### Strain along [001] under uniaxial stress required for a target mean nearest-neighbour distance in LiZnFe2As2 (P4mm)

This record addresses the following question: at which strain along [001] under uniaxial stress does the mean nearest-neighbour distance of LiZnFe2As2 (P4mm) reach 2.4345 Å, within 0.0010 Å? The answer is determined by calculations with PBE in GPAW. Results exist for the settings -1, 0, +1 and +2 % only. Intermediate settings were not computed.

Starting at 0 %, the value obtained is 2.4258 Å. As stretching a crystal usually moves its atoms apart, and the value obtained so far was too low, the search continued with +1 %. The result was 2.4348 Å. This value lies within the tolerance of the target, and the search stops after two runs.